The objective is a volume per atom of 17.689 Å³ for NbW3SeS7 (Pm), to within 0.060 Å³, by adjusting the biaxial strain in the (001) plane. Each run is an LDA calculation in SIESTA. Calculations are available only at the following settings: -2, -1, 0, +1 and +2 %.

An initial run is made at +2 % and gives 18.027 Å³. The value so far is too high. Since stretching a crystal usually gives it more volume, the next run uses 0 %, which gives 17.434 Å³.

Using a linear estimate from the last two runs, the target lies at about +0.9 %. The nearest available setting, +1 %, gives 17.728 Å³. This meets the tolerance, and the search is complete after three runs.